We sought the uniaxial strain along x at which the band gap of Ga2O3 (corundum) reaches 3.29 eV within 0.02 eV, using LDA calculations in the unnamed plane-wave code. Calculations are available only at the following settings: -3, -2.25, -1.5, -0.75 and 0 %.

The first setting, -1.5 %, gives a value of 3.22 eV. The result is too low. Because one run does not reveal the trend, a further calculation at -0.75 % was carried out, giving 3.13 eV. A linear estimate from the last two results places the target near -2.08 %. At the closest available setting, -2.25 %, we obtain 3.30 eV. With the target of 3.29 eV reproduced within the tolerance, the search is complete.